**Search among crystals that contain sodium by minimum direct gap**

Among 9 crystals that contain sodium, a crystal with a minimum direct gap of 4.61 eV within 0.08 eV is sought. The minimum direct gap is calculated for one candidate at a time, with PBEsol in GPAW 26.7.0. Before these calculations, the structures were relaxed with r2SCAN.

The mean atomic mass is already known for each candidate and is listed below.

| candidate | structure | mean atomic mass (u) |
|---|---|---|
| NaBiF6 | Fm-3m | 43.24 |
| NaScW2O8 | I-4 | 46.97 |
| NaLaHfTiO6 | F-43m | 48.43 |
| NaTi2BiO6 | R3 | 42.37 |
| NaCu2SbS4 | I-42m | 50.01 |
| NaCO2 | P2_1/c | 16.75 |
| K2Na2I2O | I4/mmm | 56.28 |
| NaBO2 | P2_1/c | 16.45 |
| NaMoO3F | P2_1/m | 30.99 |

The choice is guided by earlier results for crystals that contain sodium, in which a higher mean atomic mass mostly came with a smaller minimum direct gap. The first candidate is K2Na2I2O, with a calculated minimum direct gap of 1.33 eV. As the last value lies below the target, NaBO2, with a lower mean atomic mass of 16.45 u, follows. It yields 4.57 eV. This crystal is therefore the one sought, and the search ends after two runs.